We looked for an elastic constant C11 of 43 GPa, within 10 GPa, among 15 crystals of space group P3m1. One candidate at a time was calculated with SevenNet-0 in SevenNet 0.13.0. For each candidate, the volume per atom has been calculated previously. The values are collected below.

| candidate | volume per atom (Å³) |
|---|---|
| ZrHfSnSe6 | 24.9 |
| TaVC | 12.9 |
| Ca4As2S | 36.7 |
| MgCo7O8 | 12.2 |
| Mg2Cd2TeSe3 | 30.1 |
| GaB3Sb2As2 | 18.0 |
| Ta2VCN2 | 10.6 |
| V2AlCu | 13.9 |
| TiCo3Cu4 | 11.9 |
| Ti2NbAlC2 | 13.1 |
| Co3NiSiGe | 11.1 |
| Mg4Zn3NiO8 | 12.2 |
| Y3AlIn2N6 | 16.5 |
| Zn3Te2Se | 27.6 |
| In2NiAgPd | 18.5 |

In earlier results for crystals of space group P3m1, crystals whose volume per atom is larger mostly have a lower elastic constant C11. We rely on this trend when selecting candidates. The first candidate was TiCo3Cu4, with an elastic constant C11 of 180 GPa. To lower the result, the next candidate needed a larger volume per atom. ZrHfSnSe6, with 24.9 Å³, gave 82 GPa. A linear estimate from the last two results places the target near a volume per atom of 30.1 Å³. The closest remaining candidate is Mg2Cd2TeSe3 (30.1 Å³), which gave 60 GPa. The last two results define a straight line that reaches the target at a volume per atom of about 34.1 Å³. The nearest remaining candidate, Ca4As2S with 36.7 Å³, gave 40 GPa. It is therefore the crystal that was looked for. The search required four runs.